The question considered here is at which pressure the lattice parameter c of InTlSe2 (I4/mcm) reaches 6.654 Å, to within 0.010 Å. It is answered by calculations with PET-OMAD-S in UPET 0.3.1. Only the settings 0, 1.5, 3, 4.5 and 6 GPa are accessible to calculation.

Starting at 0 GPa, one obtains 6.815 Å. At this stage the result is too high. It is known that pressure usually shortens the lattice parameters, and the search therefore moves to 3 GPa, where the value is 6.699 Å.

A straight line through the last two runs reaches the target at about 4.2 GPa. The nearest available setting is 4.5 GPa, which gives 6.656 Å. The deviation from the target is within the tolerance, and the search ends here.